From 17 crystals that contain silicon, find one with a formation energy of -1.0011 eV/atom, to within 0.0600 eV/atom. Candidates are calculated singly with LDA in GPAW. Given data: the volume per atom of every candidate, taken from earlier calculations.

```
candidate       structure  volume per atom (Å³)
Si14SnPb            P-42m                 21.37
SrCu2Si2           I4/mmm                 16.43
Si3H                P-3m1                 17.22
MnPdSi              P-62m                 13.17
SiGe2              I4/mmm                 16.94
AgAuHgSiTe4           I-4                 29.37
Hf2Co4SiGe         P4/mmm                 12.55
SiPb2C              P-4m2                 23.01
ZrWSi2              P-6m2                 16.67
HfTiSi2              Pmmm                 15.23
ZrTiSi3Ge              C2                 15.15
Si2GeN4            P2_1/m                 10.96
Ru4Si3Ge               R3                 12.99
LiAlSi       half-Heusler                 16.74
SrLaSi4              P2/c                 21.05
ZnCu2SiS4           I-42m                 17.08
SiGeO4            P-42_1m                  8.48
```

Earlier results for crystals that contain silicon show that those with a larger volume per atom mostly have a higher formation energy. This guides the choice of the next candidate. For SiGeO4, the first candidate, the calculation gives -2.5340 eV/atom. That is too low, so a crystal with a larger volume per atom comes next: Si3H, with a volume per atom of 17.22 Å³. It gives 0.0146 eV/atom. Drawing a straight line through the last two results gives a volume per atom of about 13.74 Å³ for the target. Next, then, is MnPdSi (13.17 Å³), with -0.3454 eV/atom. That is too high, so a crystal with a smaller volume per atom comes next: Si2GeN4, with a volume per atom of 10.96 Å³. It gives -1.0380 eV/atom. The search therefore ends here, after four runs, with the crystal that reaches -1.0011 eV/atom.